### Search among crystals of space group R-3c for a target transverse speed of sound

The task is to pick out, from 11 crystals of space group R-3c, a crystal whose transverse speed of sound is 2.26 km/s within 0.10 km/s. Candidates are run one after another with MACE-MPA-0 in MACE 0.3.16.

Table of mean nearest-neighbour distances for the candidates, taken from earlier calculations:

```
candidate,mean nearest-neighbour distance (Å)
Sr3CaPtO6,2.24
Cu5W,2.58
ZnCS3,1.87
AlInS3,2.43
VBO3,1.52
AlInO3,1.96
Al2O3,1.87
Sc2O3,2.08
AlInSe3,2.58
ScGaO3,1.88
Zr3C,2.30
```

In earlier results for crystals of space group R-3c, a lower transverse speed of sound was mostly found together with a larger mean nearest-neighbour distance. This steers the choice.

Started with AlInO3. Its transverse speed of sound comes out at 2.85 km/s. The value is too high, so the next pick has a larger mean nearest-neighbour distance. Sr3CaPtO6, with 2.24 Å, gives 2.90 km/s. Against the rule of thumb, Sr3CaPtO6 ends up further from the target. Evidently the mean nearest-neighbour distance alone does not decide it. Continuing the search. Going to a larger mean nearest-neighbour distance because the value is too high: AlInS3, mean nearest-neighbour distance 2.43 Å, result 2.45 km/s. That is above the target. Moved to a larger mean nearest-neighbour distance with Cu5W, at 2.58 Å. Result: 2.18 km/s. Match found: this is the crystal that was looked for. Search closed.